Finding the strain along [100] under uniaxial stress that gives Ta3MoSe8 (Imm2) a target transverse strain

The aim was a transverse strain of −0.20 % for Ta3MoSe8 (Imm2), to within 0.02 %, by adjusting the strain along [100] under uniaxial stress. The calculations used r2SCAN+D3(BJ) in VASP. No settings other than -1, -0.5, +0.5 and +1 % can be used for the runs.

At +0.5 %, the calculation gives −0.10 %. Because a crystal that is stretched in one direction usually shrinks across it, and the current value is too high, the appropriate next step is +1 %. The run there gives −0.21 %. This lies within the tolerance, so the search ends here.